# Searching among crystals that contain silicon for a crystal with a chosen band gap

Calculations at the vdW-DF-cx level in SIESTA are used here to find, one by one, which of 10 crystals that contain silicon has a band gap of 2.044 eV, within 0.100 eV. Before these calculations, all structures were relaxed with PBE.

Known values of mean atomic mass for the candidates are collected below.

\begin{tabular}{lr}
\hline
candidate & mean atomic mass (u) \\
\hline
Ti3Si3N8 (P-6) & 24.28 \\
CoIr2RuSi8 (P2/m) & 64.09 \\
Si2SnCO8 (Pmmm) & 26.24 \\
PdPtSiGe (Pmc2\_1) & 100.55 \\
MgSiN2 (I-42d) & 20.10 \\
Ni4Si3Ge (R3) & 48.96 \\
Si2GeN4 (Cc) & 26.40 \\
SiGeO4 (C222\_1) & 27.45 \\
Pt4Si3Ge (R3m) & 117.15 \\
Hf3Si3N8 (P-6) & 52.27 \\
\hline
\end{tabular}

For crystals that contain silicon, earlier results indicate that band gap mostly falls where mean atomic mass is higher. The search uses this to pick candidates.

Starting with Si2GeN4, the calculation gives 3.239 eV.

Since the result is above the target, Hf3Si3N8 is chosen next for its higher mean atomic mass of 52.27 u. Its result is 2.172 eV.

Too high. Next is CoIr2RuSi8, whose mean atomic mass of 64.09 u is higher, with a result of 0.000 eV.

Closest so far is Hf3Si3N8, at 2.172 eV. Based on the results and the search rule, the wanted mean atomic mass lies between 52.27 u and 64.09 u, but none of the candidates still untried falls there. The search is therefore closed without a match.